# Worked exercise: setting the band gap of TaNbO5 (Pm) through the biaxial strain in the (001) plane

The exercise asked at which biaxial strain in the (001) plane the band gap of TaNbO5 (Pm) reached 1.59 eV, within 0.03 eV. Calculations with PBEsol in the unnamed code were used to answer it. Runs could be carried out only at -1.6, -0.8, 0, +0.8 and +1.6 %, so the search was restricted to these settings.

We began at 0 % and obtained 1.78 eV.

As the first value was too high and its trend unknown, a second run was made at -0.8 %, which gave 2.06 eV.

According to a straight line through the two latest points, the target lay near +0.54 %. A run at +0.8 %, as close to this as possible, gave 1.58 eV.

This was within the tolerance of the target, and the search ended after three runs.

The table below lists every run described above, in the order in which it was carried out.

```
strain (%)  band gap (eV)
0                    1.78
-0.8                 2.06
0.8                  1.58
```